Looking through crystals that contain arsenic for a set value of density of states near the Fermi level

Aim: find among 12 crystals that contain arsenic one whose density of states near the Fermi level is 0.53 states/eV per atom, within 0.03 states/eV per atom. Candidates are run one by one with LDA in CP2K 2026.2. The geometries used here come from an earlier relaxation with r2SCAN.

The mean atomic mass of every candidate is already known and is listed below.

```
candidate         mean atomic mass (u)
GaInAsN (R3m)                     68.4
GaAs (NiAs type)                  72.3
CsLaAs (Imm2)                    115.6
MoAsP (Cmc2_1)                    67.3
InSbAsN (P3m1)                    81.4
InAs (rock salt)                  94.9
InBSbAs (Pmm2)                    80.6
MoAs2 (C2/m)                      81.9
AlGa4As3N2 (R3m)                  55.9
In3AsP2 (I4/mmm)                  80.2
KLaAs (Imm2)                      84.3
RbLaAs (Imm2)                     99.8
```

The choice is steered by earlier results for crystals that contain arsenic, in which mean atomic mass and density of states near the Fermi level mostly rise together, a higher mean atomic mass going with a higher density of states near the Fermi level. A first run on KLaAs returns a density of states near the Fermi level of 0.62 states/eV per atom. Above target, hence a candidate with a lower mean atomic mass: In3AsP2, with 80.2 u, giving 0.52 states/eV per atom. This crystal is the one sought, and the search ends.